The aim here is to find the pressure at which ZnAu (CsCl type) has a volume per atom of 14.75 Å³, to within 0.07 Å³, using r2SCAN in GPAW. We can run calculations at 0, 5, 10 and 15 GPa, and at no other settings.

A first calculation at 5 GPa yields 15.22 Å³. So far the value is too high. Since pressure lowers the volume per atom, the next run moves to the side that this points to, with 15 GPa, and gives 14.43 Å³. A straight line through the last two runs reaches the target at about 10.9 GPa. The nearest available setting is 10 GPa, which gives 14.79 Å³. This meets the tolerance, and the search ends here, having taken three runs in total.